## Selecting from crystals that contain zinc by their minimum direct gaps

Which of 9 crystals that contain zinc has a minimum direct gap of 1.98 eV, within 0.09 eV? To answer this, DD-r2SCANH calculations are run in the unnamed code on one candidate after another. The crystal structures were not relaxed with the method used for the properties but, in a preceding step, with r2SCAN. The following table gives the mean atomic mass of each candidate, which is known beforehand.

| candidate | structure | mean atomic mass (u) |
|---|---|---|
| ZnSiAsP | I2_12_12_1 | 49.84 |
| ZnSnO3 | R3c | 46.42 |
| Zn4BeSe5 | I-4 | 66.54 |
| Cu2ZnSnS4 | I-4 | 54.93 |
| ZnCd2Te3 | Imm2 | 112.17 |
| TiZnN2 | P3m1 | 35.32 |
| ZnO2 | Pa-3 | 32.46 |
| ZnCu2GeS4 | I-4 | 49.17 |
| InGaZnO4 | R3m | 44.85 |

The choice was guided by a trend seen in earlier results for crystals that contain zinc, namely that a higher mean atomic mass mostly comes with a smaller minimum direct gap.

The first candidate is ZnSnO3, and its minimum direct gap comes out as 4.13 eV.

Since the result lies above the target, the next candidate should have a higher mean atomic mass. This is Zn4BeSe5, with 66.54 u, and its calculation gives 3.33 eV.

With the result too high, ZnCd2Te3 is chosen next for its higher mean atomic mass of 112.17 u. It gives 1.95 eV.

The result agrees with the target of 1.98 eV within the tolerance, and the search among the crystals ends here.